The aim is to find which of 13 crystals of two elements has a volume per atom of 18.443 Å³, to within 0.800 Å³. The volume per atom is calculated for one candidate at a time with HISS in the unnamed code. The mean atomic mass of each candidate is already known and is listed below.

<table>
<tr><th>candidate</th><th>structure</th><th>mean atomic mass (u)</th></tr>
<tr><td>TaP</td><td>rock salt</td><td>106.0</td></tr>
<tr><td>ZnTe</td><td>zinc blende</td><td>96.5</td></tr>
<tr><td>Ti2N</td><td>rutile</td><td>36.6</td></tr>
<tr><td>HfW2</td><td>cubic Laves</td><td>182.1</td></tr>
<tr><td>GaN</td><td>wurtzite</td><td>41.9</td></tr>
<tr><td>MgO</td><td>rock salt</td><td>20.2</td></tr>
<tr><td>PbSe</td><td>rock salt</td><td>143.1</td></tr>
<tr><td>Pt3Rh</td><td>Cu3Au type</td><td>172.0</td></tr>
<tr><td>GaP</td><td>rock salt</td><td>50.3</td></tr>
<tr><td>Hf2N</td><td>Pnnm</td><td>123.7</td></tr>
<tr><td>TiW3</td><td>Fm-3m</td><td>149.8</td></tr>
<tr><td>InAg5</td><td>P-62m</td><td>109.0</td></tr>
<tr><td>GaN</td><td>rock salt</td><td>41.9</td></tr>
</table>

Candidates are picked using a trend seen in earlier results for crystals of two elements, where a higher mean atomic mass mostly goes with a larger volume per atom.

First, Hf2N is calculated: 15.273 Å³. As the result is too low, the search moves to a higher mean atomic mass, choosing TiW3 (149.8 u). This gives 15.634 Å³. The value is below the target. The next candidate has a higher mean atomic mass: Pt3Rh, at 172.0 u, which gives 14.590 Å³. Pt3Rh goes against the expected trend, moving the result away from the target. Other factors besides the mean atomic mass must matter. As the result is too low, the search moves to a higher mean atomic mass, choosing HfW2 (182.1 u). This gives 18.105 Å³. This is the crystal being sought, so the search ends here.